### Finding a crystal with a set transverse speed of sound among crystals of space group Imm2

This search runs through 15 crystals of space group Imm2 one by one. It stops at a transverse speed of sound of 3.87 km/s, within 0.08 km/s. All calculations use PET-OMAD-S in UPET 0.3.1. Earlier calculations give the volume per atom of each candidate:

```
candidate	volume per atom (Å³)
Al5SbAs4	24.021
Ta2NbN3	10.646
Al2InAsP2	22.785
W4SiGe7	14.713
BaSrLi2P2	23.230
ZnCd2S3	22.747
Rb2TiBr2Cl4	28.636
ZrHf3TiN5	11.081
Ta3Nb5N8	10.443
Si9C	17.643
Mg5TeSe4	27.441
Ga2BAs2P	18.328
Si9Sn	21.202
Ga2InAs3	24.457
W5Si9Ge	13.528
```

Earlier results for crystals of space group Imm2 show a trend. Those with a larger volume per atom mostly have a lower transverse speed of sound. This guides the choice.

1. Ga2BAs2P is calculated first. It gives 3.29 km/s.
2. The result is too low. Next is W4SiGe7, with a smaller volume per atom (14.713 Å³). It gives 3.45 km/s.
3. The result falls short of the target. So the search moves to a smaller volume per atom, picking ZrHf3TiN5 (11.081 Å³). The result is 3.60 km/s.
4. That is too low. The next candidate has a smaller volume per atom: Ta3Nb5N8, at 10.443 Å³. It gives 3.99 km/s.
5. That is too high. The next candidate has a larger volume per atom: Ta2NbN3, at 10.646 Å³. It gives 3.91 km/s.

This crystal fits the requirement. No further candidates are needed.